**A worked example: setting the transverse strain of Ga2In2SbAs2P (Pmm2) through the strain along [001] under uniaxial stress**

The task is to find the strain along [001] under uniaxial stress at which Ga2In2SbAs2P (Pmm2) has a transverse strain of 0.24 %, allowing a deviation of 0.06 %. To do so, we perform calculations with PBEsol in VASP. Only the settings -1.6, -0.8, +0.8 and +1.6 % are available for the calculations.

Our starting point is -1.6 %, which gives 0.57 %. Our result is too high, and we use what is known to decide the next step. As a crystal that is stretched in one direction usually shrinks across it, the appropriate setting is -0.8 %. With it we obtain 0.28 %. The value of 0.28 % at -0.8 % lies within the tolerance of the target, 0.24 %, so no further runs are required. The search took two runs.